A crystal with a density of 5.76 g/cm³, within 0.10 g/cm³, is sought among 12 crystals of space group Cm. One candidate at a time is calculated with PBEsol in VASP 6.6.1.

The table gives the known mean atomic mass for every candidate.

```
candidate,mean atomic mass (u)
MoAsP,67
In5Sb2P3,91
Al3InSbAs3,68
Ca2MgCd2HgO6,52
Ga2PN,46
SbAs3Te5Se,106
NiPd2Pt2,132
In6Sb2As2PN,94
YGa4InN6,47
HfTi2NbO8,41
AlGa2InP4,51
AlGaPN,35
```

Earlier results are available for crystals of space group Cm. They show that the density mostly rises with the mean atomic mass, so a higher mean atomic mass points to a higher density. This guides the selection.

Starting with Ga2PN, the result is 5.00 g/cm³. Too low a result calls for a higher mean atomic mass. The candidate AlGa2InP4, at 51 u, gives 3.92 g/cm³. Contrary to the expected trend, AlGa2InP4 lies further from the target. The mean atomic mass alone does not decide the outcome. Since the value is too low, Al3InSbAs3 is taken next for its higher mean atomic mass of 68 u. The result is 4.39 g/cm³. The result is below the target. A higher mean atomic mass is chosen next: In5Sb2P3, with 91 u, which gives 5.25 g/cm³. From a straight line through the last two results, the target lies at a mean atomic mass of about 105 u. The next candidate is SbAs3Te5Se, with 106 u. Its result is 6.44 g/cm³. A linear estimate from the last two results places the target near a mean atomic mass of 97 u. The closest remaining candidate is In6Sb2As2PN, at 94 u, which gives 5.78 g/cm³. In6Sb2As2PN meets the target with 5.78 g/cm³ after six runs.